Screening crystals that contain silicon for a target density

Which of 17 crystals that contain silicon has a density of 9.854 g/cm³, give or take 0.200 g/cm³? To answer this, we calculate the density of one candidate after another, using PBE in the unnamed code.

The following table shows the known mean atomic mass of all candidates.

| candidate | structure | mean atomic mass (u) |
|---|---|---|
| WSi2B2 | P4mm | 52 |
| SiCl5 | P6/mmm | 34 |
| MgSi3N2 | Fmmm | 23 |
| Sc4Si | P-1 | 42 |
| TiSi2 | P4mm | 35 |
| Ga2Si3 | R-3c | 45 |
| TiSi | Cmmm | 38 |
| Si3S2 | P-3m1 | 30 |
| Ca2SiSe6 | Immm | 65 |
| WSi2 | P6_222 | 80 |
| SiC | Cmm2 | 20 |
| Mg5SiN2 | R-3m | 22 |
| Si5N | Cm | 26 |
| Si6C | P6/mmm | 26 |
| SiC4 | P4/mmm | 15 |
| NiSi | WC type | 43 |
| LaSiO | P4/mmm | 61 |

The choice of candidates is guided by earlier results for crystals that contain silicon, in which a higher mean atomic mass mostly comes with a higher density.

1. As a first candidate we take Mg5SiN2, which gives 2.043 g/cm³.
2. Since we are below the target, the next candidate should have a higher mean atomic mass. We choose Ca2SiSe6, whose mean atomic mass is 65 u, and get 3.347 g/cm³.
3. That falls short of the target, so we move to WSi2, which has a higher mean atomic mass of 80 u. The calculation gives 9.758 g/cm³.

That makes this crystal the one sought, and no further candidates need to be checked.